# Matching a specified minimum direct gap among crystals of two elements

The question is which of 15 crystals of two elements has a minimum direct gap equal to 5.77 eV to within 0.30 eV. Candidates are calculated one after another with HSE06, using the unnamed code. Prior to these calculations, all structures were relaxed with PBEsol. The mean atomic mass of each candidate is already known and is listed below.

| candidate | mean atomic mass (u) |
|---|---|
| SiO2 (rutile) | 20.03 |
| GeO2 (rutile) | 34.88 |
| FeSi (P2_13) | 41.97 |
| ZrO2 (I4_1/amd) | 41.07 |
| ZrS2 (P4_2/nmc) | 51.78 |
| AlAs (wurtzite) | 50.95 |
| SnO2 (rutile) | 50.24 |
| Sr3As2 (Fdd2) | 82.54 |
| Y2O3 (P-3m1) | 45.16 |
| Sn3N4 (P31c) | 58.88 |
| CdS (wurtzite) | 72.23 |
| Sr3As2 (Immm) | 82.54 |
| CO2 (P2_1/c) | 14.67 |
| ZrSe2 (P4_2/nmc) | 83.06 |
| NiF2 (rutile) | 32.23 |

For crystals of two elements, earlier results indicate that mean atomic mass and minimum direct gap mostly move in opposite directions: a higher mean atomic mass goes with a smaller minimum direct gap. This relation is used to select candidates.

For Sr3As2 (Immm), the first crystal calculated, the minimum direct gap comes out as 0.72 eV. To raise the result, ZrO2 is chosen, whose mean atomic mass is lower (41.07 u). Its value is 5.81 eV. This crystal is the one sought, and the search ends.